### Controlling the volume per atom of Ni4Si3Ge (R3) by biaxial strain in the (0001) plane

For Ni4Si3Ge (R3), we seek the biaxial strain in the (0001) plane at which the volume per atom comes to 11.784 Å³ within 0.030 Å³, using MACE-MPA-0 calculations in MACE. Calculations are available only at -3, -1.5, 0, +1.5 and +3 %, so the answer must be chosen from these settings.

In the first run, at +3 %, the value obtained is 11.952 Å³.

It is known that stretching a crystal usually gives it more volume. The present value is too high, so the search moves to +1.5 % and obtains 11.801 Å³. This meets the target of 11.784 Å³ within the tolerance, and no further runs are needed.